Calculations with PBEsol in SIESTA 5.4.2 were run one candidate at a time to find which of 8 films with (010) faces gives an electron affinity of 3.01 eV within 0.05 eV. All calculations used structures previously relaxed at the LDA level.

The table below records the band gap of each candidate, as obtained in earlier calculations.

| candidate | crystal structure | film | band gap (eV) |
|---|---|---|---|
| MgZn2S3(010) | Cc | 17.2 Å | 2.902 |
| LaYSc2O6(010) | Cm | 5.1 Å | 3.141 |
| Sc2GeTe3Se(010) | Imm2 | 5.7 Å | 0.320 |
| Si2GeN4(010) | P2_1/m | 7.4 Å | 0.937 |
| Ge5Te4S(010) | Cm | 8.1 Å | 0.604 |
| YTaO4(010) | P2/c | 5.4 Å | 4.726 |
| Pb2SeS(010) | C2/m | 4.2 Å | 1.624 |
| AlGa4As5(010) | Cm | 8.0 Å | 1.016 |

Previous results for films with (010) faces had shown that a larger band gap was mostly accompanied by a smaller electron affinity, and the next pick was based on this. The search started with Si2GeN4(010), which gave 4.76 eV. With the result too high, the search moved to a larger band gap: MgZn2S3(010) (2.902 eV), which gave 3.01 eV. This crystal fulfilled the target, 3.01 eV, and the search ended after two runs.